### W3MoTe8 (Pm): the share of Te replaced by Se that gives a wanted lattice parameter a

We searched for the share of Te replaced by Se that brings the lattice parameter a of W3MoTe8 (Pm) to 6.2649 Å within 0.0200 Å, using PBE+D3(BJ) in VASP 6.6.1. No setting other than 0, 12.5, 62.5, 75 and 100 % can be run.

The run at 75 % comes first and gives 6.0655 Å. The value is too low. With only one point, the direction is unclear, so we try 62.5 %, which gives 6.0835 Å. Continuing in the same direction to 12.5 % gives 6.2148 Å, since the last step was not enough. Still short of the target after the last step, we go further to 0 %, which yields 6.2766 Å. The target, 6.2649 Å, is met within tolerance, and the search ends.